At which share of Te replaced by Se does the lattice parameter b of ZnCd3Te3S (Amm2) reach 8.63 Å, within 0.02 Å? Answered by HSE06 calculations in VASP. Only 0, 33.3, 66.7 and 100 % are available as settings.

Start at 33.3 %, giving 8.78 Å. The result is too high. To find the direction, a run at 100 % follows: 8.47 Å.

A straight line through the last two runs reaches the target near 66 %. The nearest available setting is 66.7 %, which gives 8.62 Å. This is within tolerance, and the search ends after three runs.

The table lists each run in sequence.

```
share replaced (%),b (Å)
33.3,8.78
100,8.47
66.7,8.62
```